# On the strain along [010] under uniaxial stress required for a given volume per atom of Ta3WMo2 (Amm2)

At what strain along [010] under uniaxial stress does the volume per atom of Ta3WMo2 (Amm2) reach 16.395 Å³, to within 0.008 Å³? This question is addressed here by calculations with PBEsol in the unnamed code. The set of settings at which calculations were possible is limited to -2.25, -1.5, -0.75 and 0 %.

The starting point is -2.25 %, for which the calculation returns 16.311 Å³.

Given that the present result is too low, and given that stretching a crystal usually gives it more volume, the appropriate next setting is -1.5 %. It gives 16.342 Å³.

A linear estimate from the last two runs places the target near -0.22 %. The closest setting that can be used is 0 %, and there the value is 16.419 Å³.

The last two results, joined by a straight line, indicate a setting of about -0.47 %. The next run uses the closest available value, -0.75 %, and gives 16.378 Å³.

The search ends without a suitable setting. Although 16.395 Å³ lies between the results for -0.75 % and 0 %, which are adjacent among the available settings, both fall outside the tolerance. Of these, -0.75 % comes closest, giving 16.378 Å³, and a straight line between the two results would reach the target near -0.44 %.